The task is to find, among 8 crystals of three elements, one with a band gap of 2.8 eV, within 0.1 eV. Candidates are calculated one by one with r2SCANh in VASP. The geometries used here were relaxed with HSE06+D3 first.

The following table gives the mean atomic mass, known in advance, for all candidates:

| candidate | mean atomic mass (u) |
|---|---|
| H6C8S (P2_1) | 9 |
| TeH6C8 (P2_1) | 15 |
| H6SeC8 (P2_1) | 12 |
| Bi4As2Se3 (P-3m1) | 136 |
| H4C8N (P-1) | 9 |
| As2Te2Se (R-3m) | 97 |
| Bi2Te2Se (R-3m) | 150 |
| H6C8O (P2_1) | 8 |

We rely on a trend seen in crystals of three elements. There, the band gap is mostly smaller when the mean atomic mass is higher. The trend applies only to crystals of three elements.

We start with H6C8O, which gives 3.6 eV.

The result is above the target, so we pick a crystal with a higher mean atomic mass. This is TeH6C8, with 15 u. It yields 2.8 eV.

Its result lies within the tolerance of the target value, 2.8 eV. This crystal is the one sought.